The question is which of 13 crystals of space group P1 has a band gap within 0.10 eV of 3.01 eV. PBE0 calculations in VASP are done for one candidate at a time. The calculations used crystal structures relaxed with PBEsol.

Each candidate is listed below with its known mean atomic mass.

\begin{tabular}{lr}
\hline
candidate & mean atomic mass (u) \\
\hline
Y2Sc6AlGaN10 & 34.2 \\
Ti2SiGeN4O2 & 28.4 \\
Mg3ZnSi4P8 & 31.2 \\
Sn4Se7S & 88.3 \\
Mg3ZnSi4N8 & 22.7 \\
Sn4Se5S3 & 80.5 \\
Mg4Si2GeSnN8 & 28.5 \\
YScAl2N4 & 30.5 \\
Ge6TeSe3S2 & 72.0 \\
ZnGa2S4 & 47.6 \\
Li4Al2Ga2Te5Se3 & 68.5 \\
Ga6AsP3N2 & 51.2 \\
Li2AlGaTe2Se2 & 65.5 \\
\hline
\end{tabular}

For crystals of space group P1, earlier results indicate that the band gap is mostly smaller when the mean atomic mass is higher. This rule guided the next choice.

1. For the first candidate, Ti2SiGeN4O2, the result is 4.54 eV.
2. The result is too high, so a crystal with a higher mean atomic mass is chosen next: Ga6AsP3N2, with 51.2 u. It gives 3.03 eV.

The search ends here, as this crystal fits the target. In total, two runs were made.